The question addressed here is at which biaxial strain in the (0001) plane the minimum direct gap of ScGaIn2O6 (R3) comes to 2.40 eV within 0.02 eV. Calculations with PBE in VASP provide the answer. Runs can be carried out at -1.2, 0, +1.2 and +2.4 %, and at no other setting.

The search begins at 0 %, where the result is 2.34 eV. To learn which way to move from a value below the target, a second calculation is carried out at +1.2 %. It gives 2.24 eV. Following a straight line through the two latest results leads to about -0.7 %. The nearest setting, -1.2 %, produces 2.40 eV. The result therefore matches the target of 2.40 eV within the tolerance, and no further runs are needed.